### Among crystals of four elements: a crystal with a specified minimum direct gap

This brief searches 16 crystals of four elements for a minimum direct gap of 1.3 eV within 0.1 eV. Candidates are calculated one by one with PBE in VASP. For each candidate, the formation energy from earlier calculations is as follows.

| candidate | formation energy (eV/atom) |
|---|---|
| Y2In3BN6 (Cm) | −0.39 |
| Si4GePbN8 (Pm) | −0.44 |
| Cs2Au2IBr5 (Fmm2) | −0.97 |
| WMo2TeO12 (I4mm) | −1.69 |
| HfSiGe2O6 (P4/mmm) | −1.90 |
| Mg8TeSe3S4 (P3m1) | −1.26 |
| Al2B3P2N3 (Cm) | −0.56 |
| MgSc4ZnO8 (F-43m) | −3.10 |
| MgZn2Te2Se (P3m1) | −0.65 |
| Ti2CdGeO6 (R3) | −2.24 |
| CsRbSnCl6 (F-43m) | −1.53 |
| MgCd2TeSe2 (P3m1) | −0.72 |
| Mg4HfGeO8 (P3m1) | −2.57 |
| RbLiNb2O6 (R32) | −2.44 |
| Y2ScClO4 (P4/mmm) | −3.14 |
| ZrPt2SnS8 (C2/m) | −0.60 |

The choice is guided by earlier results for crystals of four elements: where the formation energy is higher, the minimum direct gap is mostly smaller. A first calculation, for MgSc4ZnO8, gives 3.5 eV. The last result is too high, so a crystal with a higher formation energy comes next: Cs2Au2IBr5, at −0.97 eV/atom. It gives 0.7 eV. By a linear estimate, the target corresponds to a formation energy of about −1.43 eV/atom. Of the remaining candidates, CsRbSnCl6 is closest at −1.53 eV/atom. Its result is 2.6 eV. The straight line through the two latest results meets the target at a formation energy near −1.15 eV/atom. The next candidate, Mg8TeSe3S4 (−1.26 eV/atom), returns 1.3 eV. The search ends with this crystal, which meets the target after four runs.